### The biaxial strain in the (001) plane at which MoSi2 (I4/mmm) reaches a chosen volume per atom

At which biaxial strain in the (001) plane does the volume per atom of MoSi2 (I4/mmm) come to 14.217 Å³, within 0.060 Å³? This is determined here with rVV10 calculations carried out in VASP 6.6.1. The calculations are possible at the settings -2.4, -1.2, 0, +1.2 and +2.4 % and at no others.

The first calculation, at 0 %, gives 13.779 Å³.

So far the value is too low. Since stretching a crystal usually gives it more volume, the next setting should lie on the side that corrects this, and +2.4 % was chosen. It gave 14.343 Å³.

With the target somewhere between the values at 0 % and +2.4 %, the search continues at +1.2 %, where the result is 14.057 Å³.

The search ends without a setting that meets the target of 14.217 Å³. It lies between the results of +1.2 % and +2.4 %, two neighbouring settings, and neither is close enough. The nearer one is +2.4 %, which gives 14.343 Å³. Joining the two results by a straight line, one would expect to reach the target at about +1.9 %.